This run series determines the pressure at which the Debye temperature of TaP (I4_1md) reaches 427 K, within 1 K. Each run is a PET-OMAD-S calculation in UPET. Only the settings 0, 2, 4 and 8 GPa are available for runs.

Run one uses 0 GPa. It yields 411 K. With 2 GPa, the second run gives 415 K. It is chosen because the first run, made at the end of the range, gave a value that is too low. Only one side of the range was left to search. Fitting a straight line to the last two runs gives an estimate of 8.0 GPa. The run is made at 8 GPa, the nearest available setting. The result is 427 K. The result matches the target of 427 K within the tolerance. No further runs are needed.